In search of the right share of S replaced by Se: the density of CuS2 (Pnnm)

At which share of S replaced by Se does the density of CuS2 (Pnnm) reach 4.530 g/cm³, within 0.100 g/cm³? Calculations with PBE in CP2K are used to answer this question. Within this study, a crystal can be computed at 0, 25, 50, 75 and 100 % only.

The first run, at 75 %, gives 5.645 g/cm³.
Because the value is above the target and its trend is not yet known, the next run is placed at 100 %. It gives 6.054 g/cm³.
A straight line through the last two runs reaches the target at about 7 %. The nearest available setting is 0 %, which gives 4.195 g/cm³.
A linear estimate from the two most recent results points to roughly 18 %. The closest setting that can be used is 25 %, and it yields 4.716 g/cm³.
The target of 4.530 g/cm³ lies between the results for 0 % and 25 %, two settings that sit next to each other, and both fall outside the tolerance. The better of them is 25 %, with 4.716 g/cm³. Were a setting between them available, linear interpolation indicates it would lie near 16 %.